The task is to bring the density of Si (P6_3/mmc) to 2.25 g/cm³, within 0.01 g/cm³, by changing the biaxial strain in the (0001) plane. Each run is a PBEsol calculation in Quantum ESPRESSO. The choice is limited to 0, +1, +2 and +3 %. A run at a setting in between is not possible.

At 0 %, the first run gives 2.33 g/cm³.

The last run gives a value that is too high. The next setting follows from the fact that stretching a crystal usually lowers its density. It is +1 %, and it gives 2.29 g/cm³.

By a straight line through the last two runs, the target lies near +2.0 %. The nearest setting is +2 %. It yields 2.26 g/cm³.

It is within the tolerance. So three runs were enough to reach the target.